# Which of the crystals of space group R32 that contain oxygen reaches a target shear modulus

The question is which of 15 crystals of space group R32 that contain oxygen has a shear modulus of 57 GPa, within 3 GPa. To answer it, the shear modulus is calculated with PBE in the unnamed code, one candidate after the other. For each candidate, the mean nearest-neighbour distance is already available from earlier calculations.

```
candidate,mean nearest-neighbour distance (Å)
YInO3,2.1999
YGaO3,2.0878
GaInO3,2.0542
Sc4S3O3,2.2660
ScGaO3,2.0118
AlGaO3,1.9132
NaLiTa2O6,2.0373
PbGeO3,2.0600
TaInO3,2.1091
Sc4Se3O3,2.3100
GeSnO3,2.0350
YTlO3,2.2452
ScInO3,2.1146
ScAlO3,1.9714
AlInO3,1.9908
```

Earlier results for crystals of space group R32 that contain oxygen show that those with a larger mean nearest-neighbour distance mostly have a lower shear modulus. This guides the choice of candidates.

Calculating ScAlO3 first gives a shear modulus of 100 GPa.

This is too high, so a crystal with a larger mean nearest-neighbour distance is tried next: YInO3, whose mean nearest-neighbour distance is 2.1999 Å. It gives 57 GPa.

This crystal is the one that was looked for, and the search ends here.